Picking out one of the crystals that contain ruthenium by its net spin moment per atom

Among 12 crystals that contain ruthenium, I'm looking for one whose net spin moment per atom comes to 0.199 μB, within 0.030 μB. Method: vdW-DF-cx in SIESTA 5.4.2, one candidate per run. All structures come from an earlier relaxation with PBE.

For each candidate, the density of states near the Fermi level from earlier calculations is as follows.

<table>
<tr><th>candidate</th><th>structure</th><th>DOS within 0.2 eV of the Fermi level (states/eV per atom)</th></tr>
<tr><td>SrRuO3</td><td>Imma</td><td>0.503</td></tr>
<tr><td>RuSnPb2O6</td><td>Pmm2</td><td>0.398</td></tr>
<tr><td>La2VRuO6</td><td>P4/mmm</td><td>0.488</td></tr>
<tr><td>Co2NiRu3</td><td>P-3m1</td><td>1.398</td></tr>
<tr><td>Mn3Ru3Ge2</td><td>Amm2</td><td>0.950</td></tr>
<tr><td>Ba2VRuO6</td><td>P4/mmm</td><td>0.379</td></tr>
<tr><td>Sr2RuSnO6</td><td>I4/m</td><td>0.450</td></tr>
<tr><td>SrRu2PbO6</td><td>I-42m</td><td>0.611</td></tr>
<tr><td>SrRuO3</td><td>cubic perovskite</td><td>0.565</td></tr>
<tr><td>SrRuO3</td><td>I4/mcm</td><td>0.585</td></tr>
<tr><td>Co5NiRu</td><td>Cm</td><td>1.486</td></tr>
<tr><td>CoRu2</td><td>CdI2 type</td><td>1.462</td></tr>
</table>

For crystals that contain ruthenium, previous results show the net spin moment per atom is mostly larger where the density of states near the Fermi level is higher. We use this to pick the next candidate. The first run is for SrRuO3 (I4/mcm): 0.316 μB. The result is above the target, so the next candidate should have a lower density of states near the Fermi level. Sr2RuSnO6 has 0.450 states/eV per atom and comes out at 0.200 μB. That matches the target of 0.199 μB, and the search is done after two runs.